We look for the pressure that brings the density of Mo (bcc) to 10.13 g/cm³. A deviation of 0.03 g/cm³ is allowed. The method is PET-MAD-S 1.6, in UPET 0.3.1. Runs are possible only at 0, 2.5, 5, 7.5 and 10 GPa.

The calculation at 0 GPa comes first. It gives 10.08 g/cm³. So far the value is too low. Since pressure raises the density, we move to 2.5 GPa. The result is 10.22 g/cm³. The results for 0 GPa and 2.5 GPa bracket 10.13 g/cm³. Both miss the tolerance. We report 0 GPa as the closest, with 10.08 g/cm³. A straight line through the two results gives about 0.9 GPa for the target.